# Search for the strain along [0001] under uniaxial stress at which TiNbAlC (P-3m1) reaches a set mean nearest-neighbour distance

Aim: the strain along [0001] under uniaxial stress that brings the mean nearest-neighbour distance of TiNbAlC (P-3m1) to 2.315 Å, within 0.001 Å. Method: r2SCAN in VASP. I can run the calculations only at the following settings: -4.5, -3, -1.5 and 0 %.

The first run, at 0 %, gives 2.322 Å. The result so far is too high. Since stretching a crystal usually moves its atoms apart, I move to −3 %, which gives 2.307 Å. I estimate the target at about −1.4 % with a straight line through the previous two runs. Running at −1.5 %, the nearest setting, I obtain 2.315 Å. With this the target is met, and I close the search after three runs.